## Setting the density of ZnCdO2 (R3m) through the biaxial strain in the (0001) plane

This section finds the biaxial strain in the (0001) plane that gives ZnCdO2 (R3m) a density of 6.39 g/cm³. The tolerance is 0.01 g/cm³. PBEsol calculations in GPAW 26.7.0 are used. The available settings are -1, -0.5, 0, +0.5 and +1 %. No other settings can be run.

The search begins at 0 %, which gives 6.32 g/cm³. So far the value is too low. We know that stretching a crystal usually lowers its density. The search therefore moves to -0.5 % and obtains 6.36 g/cm³. A straight line through the last two runs reaches the target at about -0.87 %. The nearest available setting is -1 %. It gives 6.39 g/cm³. The target is met within the tolerance, and the search is complete.

Runs, in the order they were made:

```
strain (%)  density (g/cm³)
0                      6.32
-0.5                   6.36
-1                     6.39
```